At which biaxial strain in the (0001) plane does the static permittivity of KNbO3 (R3m) come to 38.0, within a tolerance of 0.7? This is established through calculations with r2SCAN using the unnamed plane-wave code. Only the settings -2, -1, 0, +1 and +2 % are accessible to calculation.

At 0 %, the first run produces a value of 33.4. This value is too low, and a single run does not indicate in which direction to proceed. A second run is therefore made at +2 %, giving 26.1. The last two runs, joined by a straight line, indicate the target at roughly -1.3 %. The closest setting that can be used is -1 %, where the result is 37.5. The target is thereby reached within the tolerance, and the search closes after three runs.